Tuning the lattice parameter a of Nb4AsP3 (C2) through the share of Nb replaced by Hf

The task was to set the share of Nb replaced by Hf so that Nb4AsP3 (C2) had a lattice parameter a of 4.775 Å, within 0.002 Å. Calculations with PBE in GPAW answered it. The available settings were 0, 6.25, 12.5 and 25 %. No others could be used.

A first run at 12.5 % came out at 4.791 Å. That was too high. One run did not show which way to go, so we tried 6.25 %. It gave 4.784 Å. The direction was right and the step too short. So we tried 0 %, further on. The value was 4.776 Å. That fell within the tolerance. No further run was needed.